We search 11 crystals of space group P-3m1 for an effective electron mass of 0.528 mₑ, within 0.020 mₑ, calculating one candidate at a time with r2SCAN in VASP.

Earlier calculations give the minimum direct gap of each candidate:

| candidate | minimum direct gap (eV) |
|---|---|
| YIn5N6 | 0.863 |
| Ag3Bi2SbS6 | 1.008 |
| Ba2CaZr3O9 | 3.984 |
| MgHfIn2O6 | 1.918 |
| KTlI2 | 3.422 |
| Ba3HfTi2O9 | 2.746 |
| Mg3Se2S | 3.480 |
| AlInCu2S4 | 1.556 |
| Ca2MgS3 | 3.804 |
| SrZn2N2 | 0.937 |
| Cd2HgF6 | 2.492 |

For crystals of space group P-3m1, previous calculations show a trend: the minimum direct gap and the effective electron mass mostly rise together. A larger minimum direct gap therefore suggests a larger effective electron mass.

1. For MgHfIn2O6, calculated first, the result is 0.336 mₑ.
2. The last value is too low. A larger minimum direct gap points to KTlI2, at 3.422 eV, which gives 0.390 mₑ.
3. To raise the result, we choose Ca2MgS3, whose minimum direct gap of 3.804 eV is larger. The calculation gives 0.449 mₑ.
4. Too low. The next candidate should have a larger minimum direct gap, so we take Ba2CaZr3O9 (3.984 eV). Its result is 0.517 mₑ.

That settles the search: this crystal is the one wanted.